We ask at which share of Se replaced by S the lattice parameter c of MgZnCd4Se6 (Pm) reaches 10.2724 Å, within 0.0200 Å, and answer with LDA calculations in VASP 6.6.1. Runs are available at 0, 16.7, 50, 83.3 and 100 % and at no other setting, so the answer must be one of these.

We begin at 83.3 %, which gives 9.9303 Å.

The value lies below the target. A single run gives no direction, so we add a second run at 16.7 %, which gives 10.2164 Å.

A linear estimate from the last two runs points to about 4 %. We run at 0 %, the closest setting we have, and get 10.2758 Å.

With this value inside the tolerance, the search is complete after three runs.